At which shear strain between [010] and [001] does the mean nearest-neighbour distance of HfTi5W2C8 (C2/m) reach 2.1647 Å, within 0.0007 Å? This is answered with r2SCAN calculations in the unnamed plane-wave code. The available settings are limited to 0, +1.12, +2.25 and +3.38 %.

Run 1 at +3.38 % yields 2.1533 Å. The first run used the setting at one end of the range, and its value came out too low. That leaves only the settings on one side, so +2.25 % is tried next. It gives 2.1593 Å. By a linear estimate the target lies at about +1.2 %. The next run is at the nearest available setting, +1.12 %: 2.1643 Å. This is within tolerance. The search ends.